Target: a Debye temperature of 377.2 K, within 10.0 K. Candidates: 14 crystals of space group I4/mmm. Each is calculated in turn with PBEsol in the unnamed plane-wave code.

Known mean atomic mass of the candidates:

```
candidate  mean atomic mass (u)
Fe2PdPt5                  149.2
YSc2AlN4                   32.7
MnCo5Ni2                   58.4
MnCo5Pd2                   70.3
Nb2Mo3                     94.7
MnCo5Pt2                   92.5
Ba8Bi4H2O                 130.2
Ru8W                      110.3
Cr2Pd5Pt                  103.9
CoCu2                      62.0
Ba3Y2O6                    62.3
Hf2TiC3                    73.5
TiH2                       16.6
FeCo8                      58.6
```

The choice is guided by earlier results for crystals of space group I4/mmm: where the mean atomic mass is higher, the Debye temperature is mostly lower.

The first candidate is MnCo5Ni2, with a Debye temperature of 530.3 K. Too high. Next comes Nb2Mo3, with a higher mean atomic mass of 94.7 u. Result: 414.4 K. By a straight line through the two latest results, the target lies near a mean atomic mass of 106.4 u. Cr2Pd5Pt, at 103.9 u, is nearest and gives 378.5 K. A match. Search finished after three runs.